**Finding the biaxial strain in the (11-20) plane that gives GaInN2 (P3m1) the wanted density**

We look for the biaxial strain in the (11-20) plane that gives GaInN2 (P3m1) a density of 6.655 g/cm³, within 0.020 g/cm³. Each run is an r2SCAN calculation in VASP. Pick the setting from this list: -3, -1.5, 0, +1.5 and +3 %. Other values cannot be run.

The first run is at 0 %. It gives 6.533 g/cm³. With -3 % we get 6.754 g/cm³. We chose this setting because the last value was too low and stretching a crystal usually lowers its density.

We draw a straight line through the last two results. It meets the target at about -1.7 %. We run at -1.5 %, the closest setting we have, and get 6.649 g/cm³. This lies within the tolerance. The search took three runs.